We seek the pressure at which the lattice parameter a of CdSnSbI (Pmmn) equals 4.1523 Å to within 0.0010 Å. The calculations use LDA as implemented in CP2K. Runs are limited to 0, 0.5, 1, 1.5 and 2 GPa, and no intermediate settings are available.

At 1 GPa, the starting point, the result is 4.1463 Å. Physically, pressure usually shortens the lattice parameters. As the value so far is too low, the next run was made with 0 GPa, which yields 4.1577 Å. The last two results define a straight line that meets the target at about 0.47 GPa. At 0.5 GPa, the nearest setting available, the value is 4.1528 Å. This lies within the tolerance, and the search is complete after three runs in total.